Looking through crystals that contain selenium for a given effective electron mass

Among 10 crystals that contain selenium, we want the one that reaches an effective electron mass of 0.422 mₑ, within 0.010 mₑ. We compute the effective electron mass with GLLB-SC in GPAW 26.7.0, one crystal after another. Before these calculations, we relax the crystal structures with a different method, r2SCAN.

We know the minimum direct gap of every candidate from earlier calculations. The table shows them.

\begin{tabular}{lrr}
\hline
candidate & structure & minimum direct gap (eV) \\
\hline
Cd2SeS & Cm & 1.765 \\
Tl3AsSe3 & R3m & 1.700 \\
Mg3Hg3SeS5 & P3m1 & 0.896 \\
MgSnSe3 & R-3 & 1.240 \\
Al2CdSe4 & I-4 & 3.627 \\
Mg4TeSe3 & P-43m & 4.269 \\
Mg2Zn2SeS3 & P3m1 & 3.240 \\
GeSeS & I2\_12\_12\_1 & 3.372 \\
SrSe & rock salt & 4.975 \\
Sr2CdSe2F2 & P-4m2 & 3.592 \\
\hline
\end{tabular}

Among crystals that contain selenium, a larger minimum direct gap mostly goes with a larger effective electron mass, judging by earlier results. That guides our choice here.

We begin with Al2CdSe4 and get 0.216 mₑ. The result is below the target, so we go for a larger minimum direct gap. With SrSe, at 4.975 eV, we get 0.421 mₑ. So this is the crystal we are looking for, and we stop after two runs.